# Looking through crystals that contain mercury for the right effective hole mass

Which of these 13 crystals that contain mercury has an effective hole mass of 0.397 mₑ, within 0.010 mₑ? I calculated the effective hole mass one candidate at a time with PBE+D3 in SIESTA.

Here is the band gap for each candidate, taken from earlier calculations.

```
candidate           band gap (eV)
HgPbSe2 (P3m1)               0.56
Mg2Cd3HgTe6 (C2)             1.11
Cd5HgSe4S2 (P3m1)            0.40
MgHgTeSe (R3m)               0.52
Mg2CdHg2S5 (I-4m2)           1.12
MgHgS2 (P-4m2)               1.35
Mg2CdHg3Te6 (C2)             0.71
MgHgS2 (R3m)                 0.93
Cd3HgSeS3 (Pm)               0.58
Zn2HgS3 (P6_3mc)             0.93
MgCdHgTe3 (C222)             0.89
Mg2HgS3 (P6_3mc)             1.40
MgHgBr4 (P-4m2)              2.21
```

Guide for the choice: in earlier results for crystals that contain mercury, those with a larger band gap mostly also have a larger effective hole mass. I started with Mg2Cd3HgTe6, which gives an effective hole mass of 0.227 mₑ. Too low. Going to a larger band gap, I picked Mg2HgS3 (1.40 eV), which gives 0.504 mₑ. A straight line through the last two results puts the target at a band gap of about 1.29 eV. Among the remaining candidates, MgHgS2 (P-4m2) comes nearest, at 1.35 eV. It gives 0.390 mₑ. This crystal fits the target of 0.397 mₑ. The search ends here.